At what share of Au replaced by Ag does Au8Sn (I4/mmm) have a mean nearest-neighbour distance of 2.893 Å, within 0.002 Å? PBEsol runs in the unnamed code are used to find out. Runs are possible only at 0, 25, 50, 87.5 and 100 %.

A first calculation at 25 % returns 2.881 Å. The value falls short of the target. To find the direction, a second run is made at 0 %. Result: 2.894 Å. That is within the tolerance of the target, so the search ends. By interpolation between runs, about 1.9 % would give exactly 2.893 Å.